**Finding the strain along [001] under uniaxial stress at which Mg3ZnO4 (P4/mmm) reaches a target maximum zone-centre phonon frequency without LO shift**

I looked for the strain along [001] under uniaxial stress that brings the maximum zone-centre phonon frequency without LO shift of Mg3ZnO4 (P4/mmm) to 679 cm⁻¹, within 5 cm⁻¹, using LDA in VASP 6.6.1 and trying one setting after another. Bear in mind that the calculations can be set up at -4.5, -3, -1.5 and 0 % and at no other settings.

My starting point was -1.5 %, and the result there was 641 cm⁻¹. This was below the target, but with only one run I could not tell which direction to take, so I tried 0 % next and got 620 cm⁻¹. From a linear estimate based on the last two runs, the target should lie near -4.2 %, so I went to the nearest available setting, -4.5 %, and got 689 cm⁻¹. The results at -4.5 % and -1.5 % lie on either side of the target, so I ran -3 %, which sits between them. It came out at 663 cm⁻¹. The search ended without a match. The target of 679 cm⁻¹ lies between the results for the neighbouring settings -4.5 % and -3 %, but neither comes within the tolerance. -4.5 % is the closer one, giving 689 cm⁻¹. Interpolating linearly between the two, the target would be reached at about -3.9 %.